Screening films with (010) faces that contain nitrogen for a target ionisation energy

Which of 9 films with (010) faces that contain nitrogen reaches an ionisation energy of 3.516 eV, within 0.100 eV? We compute candidates one by one using PBEsol in VASP. For each candidate, the band gap is already known from earlier calculations. The table collects these values.

```
candidate	crystal structure	film	band gap (eV)
Al2PN(010)	Cm	5.2 Å	1.7
Ga3AlN4(010)	Cm	6.3 Å	2.1
YSc3InN5(010)	Imm2	4.6 Å	1.0
NaLi2Sc3N3Cl3(010)	Cm	10.0 Å	2.5
LaCN2Cl(010)	P2_1/m	4.0 Å	3.7
Zr3Si3N6Cl2F4(010)	–	7 Å, Cl at the surface	2.7
YScN2(010)	C2/m	8.3 Å	0.3
Y2ScGaN4(010)	Cm	8.1 Å	0.6
Al5InN6(010)	C2/m	8.9 Å	0.3
```

Earlier results for films with (010) faces that contain nitrogen show that those with a larger band gap mostly have a higher ionisation energy. This guides the choice of candidates.

1. Starting candidate YScN2(010). Result: 2.959 eV.
2. We need a higher value and turn to YSc3InN5(010), with a larger band gap of 1.0 eV. It returns 3.762 eV.
3. Linear estimate: a band gap of about 0.8 eV. Nearest remaining candidate: Y2ScGaN4(010) (0.6 eV). Result: 3.450 eV.

This crystal fits 3.516 eV, so the search closes after three runs.